Which biaxial strain in the (001) plane sets the density of AlIn5N6 (P-4m2) to a given value

Target: density of AlIn5N6 (P-4m2) equal to 6.496 g/cm³ within 0.006 g/cm³, varying biaxial strain in the (001) plane. Method PBEsol, code GPAW. There are no runs outside 0, +0.75, +1.5 and +2.25 %, so intermediate settings cannot be checked.

A first run at 0 % yields 6.539 g/cm³. The value so far is too high. Since stretching a crystal usually lowers its density, the next setting to try is +1.5 %, which gives 6.480 g/cm³. A straight-line estimate through the last two runs gives about +1.09 %. Running the nearest setting, +0.75 %, yields 6.508 g/cm³. The target of 6.496 g/cm³ falls between the results for +0.75 % and +1.5 %, which are adjacent settings, and both miss it by more than the tolerance. Best available: +0.75 %, giving 6.508 g/cm³. A straight line between the two reaches the target near +1.07 %.